Calculations with PET-OMAD-S in UPET 0.3.1 were used to find at which biaxial strain in the (001) plane the in-plane stress of ScAs (rock salt) came to 1.83 GPa, within 0.40 GPa. No runs were possible at settings other than -2, -1, +1 and +2 %.

The first calculation was done at -2 % and gave -5.13 GPa. The value so far was too low. Since more stretching needs more tensile stress, the next run used -1 %, which gave -2.42 GPa.

From the last two runs, a linear estimate placed the target near +0.6 %. The closest setting that could be used was +1 %, where the value was 2.10 GPa. This met the target within the tolerance. In all, three runs were made.